# Screening of crystals of space group Cm for a specified bulk modulus

To find which of 14 crystals of space group Cm reaches a bulk modulus of 258.9 GPa to within 7.0 GPa, candidates were calculated in turn using MACE-MPA-0 as implemented in MACE 0.3.16.

The table below lists the candidates together with their volume per atom, taken from earlier calculations.

<table>
<tr><th>candidate</th><th>volume per atom (Å³)</th></tr>
<tr><td>Y3TiO6</td><td>14.26</td></tr>
<tr><td>TaNbWAsP2</td><td>15.59</td></tr>
<tr><td>Mg6Al3GaO12</td><td>11.10</td></tr>
<tr><td>Zr2HfTi3N6</td><td>10.86</td></tr>
<tr><td>AlGaIn2AsP3</td><td>24.26</td></tr>
<tr><td>Si18GeSn</td><td>21.26</td></tr>
<tr><td>Zn4TeS3</td><td>22.44</td></tr>
<tr><td>HfTi2WO8</td><td>13.56</td></tr>
<tr><td>GaIn5As5N</td><td>25.99</td></tr>
<tr><td>TaNb3Sb2As2</td><td>19.50</td></tr>
<tr><td>Cu2GeSe3</td><td>22.39</td></tr>
<tr><td>Fe2Ni2Pt</td><td>12.52</td></tr>
<tr><td>Ga3In3As5P</td><td>26.26</td></tr>
<tr><td>InCd2AgSe4</td><td>29.77</td></tr>
</table>

For crystals of space group Cm, earlier calculations indicate that the bulk modulus is mostly lower where the volume per atom is larger. The search made use of this. The initial candidate, Fe2Ni2Pt, has a calculated bulk modulus of 186.6 GPa. Too low a value calls for a smaller volume per atom, so Zr2HfTi3N6, with 10.86 Å³, follows and gives 254.1 GPa. Its result meets the target of 258.9 GPa within the tolerance, which identifies it as the crystal sought.